The aim is to find, among 9 crystals of 5 elements, one with a Young's modulus of 226.7 GPa within 6.0 GPa. Candidates are calculated one at a time with PET-OMAD-S in UPET 0.3.1.

For each candidate, previous calculations provide the volume per atom, as shown below.

| candidate | volume per atom (Å³) |
|---|---|
| Al5In3Sb2As2P4 (Cm) | 24.867 |
| Al2GaBP2N2 (Pm) | 13.207 |
| Cd3Pb9Te6Se4S2 (C2/m) | 28.741 |
| MgSnPb4Se2S4 (Pm) | 24.906 |
| YScAl2Ga4N8 (I-4m2) | 12.248 |
| ZrHfTi2Si4Ge4 (C2) | 15.759 |
| ScAlGaBP4 (P1) | 18.742 |
| Zn7CdTeSe3S4 (Pm) | 22.100 |
| MgHf2ZnAl8N12 (Cm) | 11.369 |

Within crystals of 5 elements, earlier data show that crystals with a larger volume per atom mostly have a lower Young's modulus. This is used to direct the search.

The calculation for Al2GaBP2N2, the first candidate, gives a Young's modulus of 187.9 GPa. Since the result is too low, MgHf2ZnAl8N12 is chosen next for its smaller volume per atom of 11.369 Å³. The result is 223.6 GPa. This matches the target of 226.7 GPa within the tolerance, so the search is complete.